A target ionisation energy among sheets that contain zirconium

Question: which of 8 sheets that contain zirconium has an ionisation energy of 5.6 eV, within 0.1 eV? We calculate the ionisation energy with r2SCAN in GPAW 26.7.0, one candidate at a time.

For every candidate, the mean nearest-neighbour distance is available from earlier calculations. They are listed below.

```
candidate	mean nearest-neighbour distance (Å)
ZrHf3Se6S2	2.62
ZrI2	2.95
ZrCl2	2.62
ZrSnSe4	2.69
ZrSe3	2.54
ZrBr2	2.76
ZrSnSe3S	2.61
ZrTeSe	2.77
```

Among sheets that contain zirconium, a larger mean nearest-neighbour distance has mostly gone with a lower ionisation energy in earlier results, so the search uses that.

1. ZrCl2 first. Its ionisation energy is 4.7 eV.
2. The value falls short. A smaller mean nearest-neighbour distance should help, so ZrSe3, at 2.54 Å. It gives 5.7 eV.

That matches the target of 5.6 eV, so this crystal is the one, found after two runs.